**Finding the pressure at which WMoO6 (Amm2) reaches the wanted minimum direct gap**

We look for the pressure at which WMoO6 (Amm2) has a minimum direct gap of 2.985 eV, within 0.009 eV. All runs use HSE06@PBE in GPAW 26.7.0. The crystal structures were relaxed beforehand with PBE. The available settings are limited to 0, 1.5, 3, 4.5 and 6 GPa.

The first run, at 1.5 GPa, gives 3.031 eV. The value is too high. With one run the direction is unknown, so we try 4.5 GPa, which gives 2.944 eV. A linear estimate from the last two runs puts the target near 3.1 GPa. We run at 3 GPa, the closest available setting, and get 2.983 eV. This is within tolerance of the target, so the search ends.